This memo describes a search for the thickness of a film with (11-20) faces at which ZnCdSeS (R3m) has an electron affinity of 3.957 eV, within 0.010 eV. Each run is a calculation with PBEsol in GPAW 26.7.0. Runs are possible at 6, 8, 10 and 12 Å and at no other setting.

The search begins at 8 Å. The result is 4.098 eV. The value is too high, and a single run does not indicate the direction. A second run at 10 Å therefore follows, and it gives 4.156 eV. The result moved away from the target. The next run therefore goes to the other side, at 6 Å, and gives 3.963 eV. This meets the tolerance, and no further runs are needed.